The search covers 10 crystals that contain scandium, with the goal of a band gap of 4.714 eV within 0.200 eV. One candidate at a time is calculated with BLYP, run in Quantum ESPRESSO. All crystals were first relaxed with PBE, and the calculations were then performed on the relaxed structures.

For all candidates, the mean atomic mass is known in advance, as shown below.

```json
[
  {"candidate": "Sc2AlBi3", "structure": "P-6m2", "mean atomic mass (u)": 123.97},
  {"candidate": "Sc2AlBiO6", "structure": "R3", "mean atomic mass (u)": 42.19},
  {"candidate": "ScAlGaN3", "structure": "Imm2", "mean atomic mass (u)": 30.61},
  {"candidate": "Y2ScInN4", "structure": "I4/mmm", "mean atomic mass (u)": 49.20},
  {"candidate": "ScInBi2O6", "structure": "R3", "mean atomic mass (u)": 67.37},
  {"candidate": "Sc2TlBi3", "structure": "P-6m2", "mean atomic mass (u)": 153.54},
  {"candidate": "ScGa2InO6", "structure": "R3", "mean atomic mass (u)": 39.52},
  {"candidate": "LaSc2AlO6", "structure": "R3", "mean atomic mass (u)": 35.18},
  {"candidate": "Sc3In3B2N8", "structure": "P3m1", "mean atomic mass (u)": 38.31},
  {"candidate": "ScAlO3", "structure": "R3c", "mean atomic mass (u)": 23.99}
]
```

The search is guided by a trend seen in earlier results for crystals that contain scandium, where a higher mean atomic mass mostly comes with a smaller band gap. The first calculation, for Sc3In3B2N8, yields a band gap of 0.460 eV. The result lies below the target, so the next choice is ScAlO3, with a lower mean atomic mass of 23.99 u. This gives 4.717 eV. This crystal meets the requirement, and the search is complete after two runs.